Among 10 crystals that contain tin, one with an elastic constant C11 of 84 GPa to within 8 GPa is sought. Candidates are calculated one after another, using SevenNet-l3i5 in SevenNet.

The mean nearest-neighbour distance of each candidate is known from earlier calculations and is listed below.

```json
[
  {"candidate": "Mg4SiSnO8 (P3m1)", "mean nearest-neighbour distance (Å)": 1.8778},
  {"candidate": "SiGeSn2 (P3m1)", "mean nearest-neighbour distance (Å)": 2.5977},
  {"candidate": "Mn3GaCo3Sn (P4mm)", "mean nearest-neighbour distance (Å)": 2.4385},
  {"candidate": "Sn3Te2S (P-3m1)", "mean nearest-neighbour distance (Å)": 3.0656},
  {"candidate": "Cu2SiSnO4 (P-3m1)", "mean nearest-neighbour distance (Å)": 1.9687},
  {"candidate": "TiSiSn2O8 (I-4m2)", "mean nearest-neighbour distance (Å)": 1.7944},
  {"candidate": "In2CdSnO6 (P-6m2)", "mean nearest-neighbour distance (Å)": 2.0981},
  {"candidate": "Cu2AgAuSn4 (P3m1)", "mean nearest-neighbour distance (Å)": 2.6816},
  {"candidate": "CuAg2Sn (Heusler)", "mean nearest-neighbour distance (Å)": 2.8679},
  {"candidate": "FeRu2Sn (Heusler)", "mean nearest-neighbour distance (Å)": 2.6763}
]
```

Earlier results for crystals that contain tin show that those with a larger mean nearest-neighbour distance mostly have a lower elastic constant C11. This guides the choice of candidates.

The search begins with Cu2SiSnO4, which gives 151 GPa. Since the value exceeds the target, the search moves to a larger mean nearest-neighbour distance and takes Mn3GaCo3Sn (2.4385 Å). Its result is 269 GPa. For Mn3GaCo3Sn, the result departs from the target instead of approaching it. This indicates that the mean nearest-neighbour distance does not account for everything. The search continues nonetheless. With the value too high, the next choice is Sn3Te2S, whose mean nearest-neighbour distance of 3.0656 Å is larger. The calculation gives 71 GPa. This is below the target, so a crystal with a smaller mean nearest-neighbour distance is taken next: CuAg2Sn, with a mean nearest-neighbour distance of 2.8679 Å. It gives 80 GPa. The result agrees with the target of 84 GPa within the tolerance, and this crystal is therefore the one that was sought.